### Tuning the in-plane stress of CdHgTeS (Pmm2) by varying the biaxial strain in the (001) plane

For CdHgTeS (Pmm2), which biaxial strain in the (001) plane gives an in-plane stress of -0.19 GPa, to within 0.04 GPa? Calculations with PBE, run in GPAW 26.7.0, will tell us. The set of available settings is limited to -1, -0.5, +0.5 and +1 %.

We start at +1 %, which gives 0.40 GPa. The current value is too high, and more stretching needs more tensile stress. This points towards -0.5 %, where the result is -0.21 GPa. The target of -0.19 GPa is met within the tolerance, and the search ends here. An interpolation between the runs suggests that the value would be exactly -0.19 GPa at roughly -0.451 %.